Screening crystals of space group I-4 that contain phosphorus by their longitudinal speed of sound

Among 12 crystals of space group I-4 that contain phosphorus, one is sought whose longitudinal speed of sound is 4.290 km/s within 0.090 km/s. Calculations with GFN1-xTB in tblite are run on one candidate after another. The mean atomic mass of each candidate is known in advance and listed here.

\begin{tabular}{lr}
\hline
candidate & mean atomic mass (u) \\
\hline
In5SbP4 & 82 \\
Al5AsP4 & 33 \\
Al5SbP4 & 38 \\
In5As4P & 90 \\
Al4GaAs4P & 51 \\
Al4As2PN & 38 \\
In5AsP4 & 77 \\
Ga5As4P & 68 \\
Al4SbAsP2 & 46 \\
Al4GaAsP4 & 38 \\
Ga4InAs4P & 72 \\
Al4GaP5 & 33 \\
\hline
\end{tabular}

The choice is guided by earlier results for crystals of space group I-4 that contain phosphorus. There, crystals with a higher mean atomic mass mostly had a lower longitudinal speed of sound. First up is Al4GaP5, with a longitudinal speed of sound of 6.631 km/s. The last result sits above the target. Next comes In5SbP4, with its higher mean atomic mass of 82 u, and it gives 4.295 km/s. That matches 4.290 km/s within the tolerance, so this is our crystal.